CdCu2GeSe4 (I-42m): locating the biaxial strain in the (110) plane that yields a chosen strain normal to the plane

The aim is to find the biaxial strain in the (110) plane that brings the strain normal to the plane of CdCu2GeSe4 (I-42m) to 1.318 %, within a tolerance of 0.100 %. The calculations are carried out with PBEsol in GPAW. The accessible settings are limited to -1.5, -0.75, +0.75 and +1.5 %, and the answer is therefore confined to these values.

The initial run at +1.5 % returned -1.303 %. The present result is too low, and because a crystal that is stretched in a plane usually gets thinner across it, the appropriate side of the range is clear. The next run, at +0.75 %, returned -0.684 %. A linear estimate from the last two results places the target near -1.68 %. The run at -1.5 %, the closest setting available, gave 1.314 %. The result agrees with the target of 1.318 % within the tolerance, so no further runs are needed. The search took three runs.

The following table lists the runs in the order of their execution.

| strain (%) | normal strain (%) |
|---|---|
| 1.5 | -1.303 |
| 0.75 | -0.684 |
| -1.5 | 1.314 |